Finding a target effective electron mass among crystals that contain cadmium

We look for an effective electron mass of 0.04 mₑ, within 0.01 mₑ, among 13 crystals that contain cadmium. Each candidate is calculated separately. The method is r2SCAN, the program VASP 6.6.1. Before these calculations, all structures had been relaxed with PBE. We already have the band gap for all candidates from earlier calculations. They are listed below.

| candidate | structure | band gap (eV) |
|---|---|---|
| MgZn3CdS5 | R3m | 2.08 |
| Na2Li4CdCl8 | I4/mmm | 4.84 |
| Cd2Hg2SeS3 | Pmm2 | 0.30 |
| CdNiSi2O6 | C2/c | 2.68 |
| MgZn3Cd2O6 | Cm | 0.98 |
| Mg3Cd3SeS5 | P3m1 | 2.11 |
| Cd5SeS4 | R3m | 1.10 |
| Cd4Te2SeS | Pm | 0.55 |
| Mg3CdTe2Se2 | Cmm2 | 2.02 |
| CdSO4 | Pmn2_1 | 3.69 |
| Zn3CdTe4 | Amm2 | 1.34 |
| Zn3CdO4 | P-43m | 0.69 |
| Zn4CdS5 | R3m | 2.01 |

We choose the next candidate with a rule from earlier results. For crystals that contain cadmium, the effective electron mass is mostly larger when the band gap is larger.

We start with Cd4Te2SeS. The result is 0.10 mₑ.

The value is above the target. Next comes Cd2Hg2SeS3, whose band gap is smaller at 0.30 eV. The result is 0.05 mₑ.

So this is the crystal we were looking for.